This section finds the shear strain between [100] and [001] giving Ba2HfTiO6 (P4/mmm) a minimum direct gap of 2.754 eV, within 0.004 eV, using AM05+U calculations in VASP. The calculations use structures previously relaxed with PBEsol. The data set contains runs at 0, +1.12, +2.25 and +3.38 % and at no other settings.

The search starts at 0 %, which gives 2.808 eV. After the first run, at a boundary setting, the value exceeded the target. The search continues on the one remaining side with +1.12 %, which yields 2.785 eV.

A straight line through the last two runs reaches the target at about +2.6 %. The nearest available setting is +2.25 %, which gives 2.754 eV. This value meets the target within the tolerance, and the search is finished after three runs.